## Picking, from crystals that contain lithium, a crystal with a chosen band gap

Using the unnamed code and HSEsol, the band gap of 9 crystals that contain lithium is calculated candidate by candidate until one reaches 3.00 eV within 0.20 eV. The crystal structures used here had previously been relaxed with PBEsol. The candidates, with their known mean atomic mass, are:

```
candidate,mean atomic mass (u)
Na2Li2AsBr (R3m),35.8
Li2O (Pn-3m),10.0
NaLiCr2F8 (Immm),23.8
Li3SbO4 (I4/mmm),25.8
Li2H6SeSO10 (P1),14.5
NaLiO2 (P3m1),15.5
LiLaNb2O7 (I-4m2),40.3
LiCuAg2Se2 (P-6m2),74.0
LiCoO2 (R-3m),24.5
```

Earlier results for crystals that contain lithium show that those with a higher mean atomic mass mostly have a smaller band gap. This guides the choice of the next candidate.

The first candidate is NaLiCr2F8, whose band gap comes out as 4.89 eV.

To bring the result down, the search picks a crystal with a higher mean atomic mass: LiLaNb2O7 (40.3 u). It gives 3.02 eV.

Here we have found the crystal in question, and no further run is needed.